The task is to find, among 10 films with (110) faces, one whose surface energy is 1.462 J/m² to within 0.070 J/m². Each candidate is calculated in turn with LDA in the unnamed plane-wave code.

We start from known values. The mean nearest-neighbour distance of each candidate has been calculated before, and the table shows the results.

```
candidate      crystal structure    film  mean nearest-neighbour distance (Å)
Li2SiO3(110)              Cmc2_1   9.2 Å                                 1.67
InSb(110)            zinc blende   4.6 Å                                 2.75
GaSb(110)            zinc blende   4.3 Å                                 2.58
In4Se3(110)                 Pnnm   9.3 Å                                 2.70
RuSi(110)              CsCl type   6.1 Å                                 2.47
Ta2Nb4C3(110)               C2/m  11.9 Å                                 2.12
Pt2SiGe(110)              Pmc2_1   9.3 Å                                 2.42
PbTe(110)              rock salt  18.1 Å                                 3.06
TiO2(110)                 rutile   9.6 Å                                 1.87
K3Sb(110)                  Fm-3m  17.4 Å                                 3.43
```

We can be guided by a trend seen before in films with (110) faces: those with a larger mean nearest-neighbour distance mostly have a lower surface energy. A calculation for GaSb(110) comes first and yields 0.549 J/m². The value falls short, which points to a crystal with a smaller mean nearest-neighbour distance. For Ta2Nb4C3(110) (mean nearest-neighbour distance 2.12 Å) the calculation yields 3.396 J/m². From a straight line through the last two results we estimate a mean nearest-neighbour distance of 2.43 Å. The nearest candidate left is Pt2SiGe(110), with 2.42 Å, giving 1.229 J/m². After three runs, the search ends without finding the crystal. The rule we followed and the values already computed point to a mean nearest-neighbour distance somewhere between 2.12 Å and 2.42 Å. None of the remaining candidates lies in that window. Of all the results, that of Pt2SiGe(110) came closest, at 1.229 J/m².